The question is which of 14 crystals that contain sulfur has an effective electron mass of 0.18 mₑ, within 0.02 mₑ. I calculate the effective electron mass with r2SCAN in GPAW 26.7.0, one candidate at a time.

The candidates and their minimum direct gaps, taken from earlier calculations, are listed below.

| candidate | structure | minimum direct gap (eV) |
|---|---|---|
| MgCd2Se2S | P3m1 | 1.4 |
| AlGa2Ag3S6 | P31c | 1.7 |
| Li2ZnSnS4 | I-4 | 2.7 |
| Zn4Hg2Te4SeS | C2 | 0.7 |
| Cd4Hg2Se5S | P3m1 | 0.3 |
| CuSbS2 | P3m1 | 0.5 |
| Zr3HfS8 | P-43m | 1.3 |
| MgCdC2S6 | R-3 | 1.6 |
| MgZn3S4 | Pm | 3.0 |
| NbCu3S2O2 | Cmm2 | 1.8 |
| NaCuS | P4/nmm | 0.8 |
| Li3SbS3 | R-3 | 2.7 |
| InPS4 | I-4 | 2.9 |
| Ge2Bi2S5 | Cm | 0.8 |

My choice follows a trend from earlier results for crystals that contain sulfur: a larger minimum direct gap mostly means a larger effective electron mass.

The first calculation, for Ge2Bi2S5, gives an effective electron mass of 0.34 mₑ. Since the result is above the target, I picked a crystal with a smaller minimum direct gap: Cd4Hg2Se5S, at 0.3 eV. It gives 0.05 mₑ. The straight line through the last two results meets the target near a minimum direct gap of 0.5 eV, so I ran CuSbS2, whose minimum direct gap of 0.5 eV is the closest left. It gives 0.19 mₑ. That matches the target of 0.18 mₑ, and the search ends after three runs.